Finding the biaxial strain in the (0001) plane at which AlIn5As6 (P3m1) attains a chosen volume per atom

Using LDA in VASP, I searched for the biaxial strain in the (0001) plane at which the calculated volume per atom of AlIn5As6 (P3m1) equals 25.851 Å³ to within 0.040 Å³. Calculations can be carried out only at the following settings: -2.25, -1.5, -0.75 and 0 %.

I started the search at 0 %, which gave 26.640 Å³. It is known that stretching a crystal usually gives it more volume. As my value so far was too high, I moved to −0.75 %, where the calculation gave 26.363 Å³. A straight line through the last two runs reaches the target at about −2.14 %. The nearest available setting is −2.25 %, which gave 25.825 Å³. This is close enough to 25.851 Å³ to fall within the tolerance, so no further runs were needed.

The runs discussed so far are summarised below, in the order in which I made them.

```
strain (%),volume per atom (Å³)
0,26.640
-0.75,26.363
-2.25,25.825
```